### Minimum direct gap among crystals that contain titanium

For 13 crystals that contain titanium, the minimum direct gap is not yet known. The crystal that reaches 2.9 eV, within 0.1 eV, is located by calculating the candidates successively with LDA in VASP. Listed below is the formation energy of each candidate, as found in earlier calculations.

<table>
<tr><th>candidate</th><th>structure</th><th>formation energy (eV/atom)</th></tr>
<tr><td>TiGeO3</td><td>cubic perovskite</td><td>-2.3627</td></tr>
<tr><td>SrTi2SnO6</td><td>Fm-3m</td><td>-3.0957</td></tr>
<tr><td>Sr2TiPbO6</td><td>Amm2</td><td>-2.7462</td></tr>
<tr><td>BaSrZrTiO6</td><td>Pmm2</td><td>-3.6115</td></tr>
<tr><td>BaSrZrTiO6</td><td>Pmmm</td><td>-3.6039</td></tr>
<tr><td>TiZnWO6</td><td>Cm</td><td>-2.5787</td></tr>
<tr><td>Zr2TiGeO8</td><td>Pmm2</td><td>-3.1564</td></tr>
<tr><td>Ba2HfTiO6</td><td>Amm2</td><td>-3.6557</td></tr>
<tr><td>TiRuO3</td><td>R3c</td><td>-2.4223</td></tr>
<tr><td>BaSrHfTiO6</td><td>Pmm2</td><td>-3.6645</td></tr>
<tr><td>ZrTiGe2O6</td><td>P4/mmm</td><td>-2.3409</td></tr>
<tr><td>Zr2HfTiO8</td><td>Pmm2</td><td>-3.7450</td></tr>
<tr><td>TiAsCl</td><td>P3m1</td><td>-1.0223</td></tr>
</table>

Earlier results for crystals that contain titanium show that those with a higher formation energy mostly have a smaller minimum direct gap. This guides the choice of candidates.

The first candidate is Sr2TiPbO6, for which the minimum direct gap comes out as 2.0 eV. A lower formation energy is called for, as the last value was too low. For BaSrHfTiO6, with a formation energy of -3.6645 eV/atom, the calculation gives 2.5 eV. Since the value is too low, Zr2HfTiO8 is calculated next, its formation energy (-3.7450 eV/atom) being lower. The result is 2.8 eV. This crystal is the one sought, and the search concludes after three runs.